# Finding the biaxial strain in the (0001) plane at which InAgBr2 (P-3m1) reaches a wanted mean nearest-neighbour distance

We look for the biaxial strain in the (0001) plane at which InAgBr2 (P-3m1) has a mean nearest-neighbour distance of 3.0796 Å (to within 0.0020 Å), using PBE in GPAW 26.7.0. Runs can be performed at 0, +1.5, +3 and +4.5 %, but not at any intermediate setting.

Starting at 0 %, we obtain 3.0356 Å. Because stretching a crystal usually moves its atoms apart, a value that is too low points toward +1.5 %. That run gives 3.0492 Å. By a linear estimate the target lies near +4.9 %. The nearest setting we can use is +4.5 %, which gives 3.0791 Å. This matches the target of 3.0796 Å within the tolerance, so the search ends.